Finding the number of layers that gives MoSe2 (P6_3/mmc) a chosen ionisation energy

For MoSe2 (P6_3/mmc), we look for the number of layers at which the ionisation energy equals 5.32 eV within 0.02 eV. Each run uses LDA in SIESTA 5.4.2. The calculations cover only the settings 1, 2, 3 and 5 layers.

A first calculation at 1 layer returns 5.72 eV. An extreme setting starts the search, and its result exceeds the target. This leaves candidates on one side only. Among them, 2 layers comes next and gives 5.47 eV. We continue in the same direction, since the last step does not go far enough, and run at 3 layers. This gives 5.38 eV. The previous step moves toward the target but stops short of it. A run further on, at 5 layers, returns 5.33 eV. This lies within the tolerance, and the search ends after four runs.